# Using strain along [1-100] under uniaxial stress to steer YSc2In2N5 (R-3m) toward a chosen transverse strain

Target: a transverse strain of 0.236 % for YSc2In2N5 (R-3m), with a tolerance of 0.050 %. The setting to vary is the strain along [1-100] under uniaxial stress, and the calculations use PBEsol in VASP. The settings available for the runs are -2, -1, +1 and +2 %, and no others.

The search opens with a run at +2 %, which gives -0.459 %. Because a crystal that is stretched in one direction usually shrinks across it and the current value is too low, the next setting to try is -1 %. This yields 0.249 %. This meets the target of 0.236 % within the tolerance. The search is complete.